Among 13 point defects in crystals that contain germanium, we seek one whose substitution energy is 0.16 eV, to within 0.04 eV. Runs in UPET with PET-OMAD-S give the substitution energy candidate by candidate. The change in volume per atom of each candidate is known from earlier calculations and appears below.

```
candidate  crystal structure                      defect  change in volume (%)
Si5Ge                   C2/m  As-doped, cell of 36 atoms                   0.3
Ge                  P6_3/mmc  As-doped, cell of 32 atoms                   0.5
RuGe                   P2_13  Sb-doped, cell of 32 atoms                   1.5
Si3Ge                    R3m  Ga-doped, cell of 28 atoms                   0.2
Si7Ge                     Pm  Sn-doped, cell of 32 atoms                   1.5
Si4GeC3                 Amm2   P-doped, cell of 32 atoms                  −1.1
Ge3SnC4                   Pm  Ga-doped, cell of 32 atoms                   0.2
SiGeO4                  Cmmm  Al-doped, cell of 24 atoms                   2.0
Si5Ge3                  Pmm2  Ga-doped, cell of 32 atoms                   0.1
SiGe6Sn                 P3m1  Sb-doped, cell of 32 atoms                   0.4
SiGe3                   P2/m   P-doped, cell of 32 atoms                  −0.5
Pd4SiGe                  P-6  Zn-doped, cell of 36 atoms                  −0.1
SiGeSn                  P3m1  Al-doped, cell of 24 atoms                  −1.8
```

Earlier results for point defects in crystals that contain germanium show a trend: the changes in volume per atom and substitution energies mostly rise together. This trend steers the choice of the next candidate. For Al-doped SiGeSn, the first candidate, the calculation gives −0.09 eV. The result falls short of the target. We move to a larger change in volume per atom and pick P-doped SiGe3 (−0.5 %), which gives 0.17 eV. That is within the tolerance, so this crystal is the one sought. The search stops here.